**Screening crystals that contain germanium by minimum direct gap**

The question is which of 14 crystals that contain germanium reaches a minimum direct gap of 1.8 eV, within 0.1 eV. I compute the candidates one by one with rVV10 in the unnamed plane-wave code.

The table gives the formation energy of each candidate, taken from earlier calculations.

| candidate | structure | formation energy (eV/atom) |
|---|---|---|
| Sc2Ge2Te5 | P-3m1 | -0.6664 |
| Ge2SeS | Pmc2_1 | -0.3416 |
| InGe2SbS5 | P3m1 | -0.4561 |
| GePbI2Br2 | P2/m | -0.9241 |
| GeSnO2 | P4mm | -1.3187 |
| GeSnC2 | P-6m2 | 1.1511 |
| ScGe2SbTe5 | P3m1 | -0.4023 |
| GaGeSnSbS5 | P3m1 | -0.4579 |
| Sc2GeTe4 | R-3m | -0.8314 |
| Sc2Ge2S5 | P-3m1 | -1.2775 |
| GeBiSbTe4 | R-3m | -0.1528 |
| GeSb2Te3Se | R3m | -0.1322 |
| GeBiSbSe4 | R3m | -0.2873 |
| SiGeO4 | I4_1/a | -2.1149 |

For crystals that contain germanium, a higher formation energy has mostly gone with a smaller minimum direct gap in earlier results, and this guided my choice. My first calculation is for GeSnO2 and gives 2.1 eV. The result is too high. I move to a higher formation energy and try GePbI2Br2 (-0.9241 eV/atom), which gives 1.8 eV. So this crystal is the one I was looking for, found after two runs.